We determine at what biaxial strain in the (10-10) plane the volume per atom of AlN (P6_3/mmc) comes to 10.006 Å³ within a tolerance of 0.020 Å³. The calculations are carried out with rev-vdW-DF2 in CP2K. Runs are available at -1.5, -0.75, 0, +0.75 and +1.5 % and at no other setting.

The first run, at 0 %, gives 9.920 Å³. As the current result is too low and stretching a crystal usually gives it more volume, the search continues on the side this indicates, with +1.5 %. That run gives 10.090 Å³.

From a straight line through the last two points, the target should lie at about +0.76 %. The closest setting that can be used is +0.75 %, which yields 10.005 Å³. The result therefore agrees with the target of 10.006 Å³ within the tolerance, and no further runs are needed.